Which of 12 crystals that contain yttrium has an elastic constant C33 of 261 GPa, within 7 GPa? The elastic constant C33 is calculated with SevenNet-0 in SevenNet, one candidate at a time. Values of volume per atom for all candidates are available from previous calculations:

| candidate | structure | volume per atom (Å³) |
|---|---|---|
| CaYPS | P4/mmm | 23.019 |
| YAlInN3 | P3m1 | 12.124 |
| YZnGaO4 | R3m | 12.770 |
| YAl2GaO6 | R3 | 10.354 |
| SrYCuAgO5 | P4mm | 13.881 |
| YTlO3 | R32 | 15.044 |
| TbY2ClO4 | P4/mmm | 17.253 |
| YCo4Ni | P-6m2 | 13.827 |
| YAlIn2N4 | P3m1 | 15.405 |
| YAgF4 | R-3m | 15.508 |
| YbYAl2O6 | P-3m1 | 12.086 |
| LuYO3 | P-3m1 | 13.286 |

The choice of candidates follows a trend seen in earlier results for crystals that contain yttrium, where a larger volume per atom mostly goes with a lower elastic constant C33.

For YAgF4, the first candidate, the elastic constant C33 comes out as 75 GPa. This is below the target, so the next candidate has a smaller volume per atom: YAl2GaO6, with a volume per atom of 10.354 Å³. It gives 259 GPa. The result agrees with the target of 261 GPa within the tolerance. The search ends with this crystal.